Selection of a crystal with a target Young's modulus from crystals of three elements

This section describes a search among 12 crystals of three elements for a Young's modulus of 23.56 GPa, with a tolerance of 2.00 GPa. Calculations are performed with rVV10 in the unnamed code, one candidate at a time.

For each candidate, the volume per atom obtained in earlier calculations is shown below.

| candidate | structure | volume per atom (Å³) |
|---|---|---|
| Cu2SnCl6 | R-3 | 23.375 |
| NbVS4 | P-6m2 | 19.096 |
| Al2Cd2Se5 | P-3m1 | 25.454 |
| In2Ge2S5 | P-3m1 | 22.759 |
| GeSeS | P2/m | 22.123 |
| In2TeSe | R3m | 33.732 |
| W2Te3Se | P-3m1 | 25.237 |
| HfPdS4 | P2/m | 20.874 |
| MoTeSe | P-3m1 | 23.898 |
| GeSb2Se4 | R3m | 27.247 |
| Ge3SnI8 | R-3m | 38.040 |
| AlB5N6 | P-62m | 9.845 |

Candidates are selected using a trend found in earlier results for crystals of three elements: those with a larger volume per atom mostly have a lower Young's modulus.

A first calculation is made for In2TeSe, yielding 34.02 GPa.

A larger volume per atom is sought in the next candidate because the last result lies above the target. This leads to Ge3SnI8, with 38.040 Å³, which gives 22.35 GPa.

This crystal is therefore accepted as the one looked for, and the search is concluded.